For ZnSiN2 (P3m1), the pressure giving a volume per atom of 10.45 Å³, within 0.01 Å³, is located through PBEsol calculations in VASP. Calculations can be set up at 0, 1.5, 3 and 4.5 GPa and at no other settings.

Starting at 3 GPa gives 10.29 Å³. Pressure lowers the volume per atom. As the value is too low, 0 GPa is the next setting to try. It gives 10.45 Å³. That meets the target within the tolerance. The search stops here after two runs.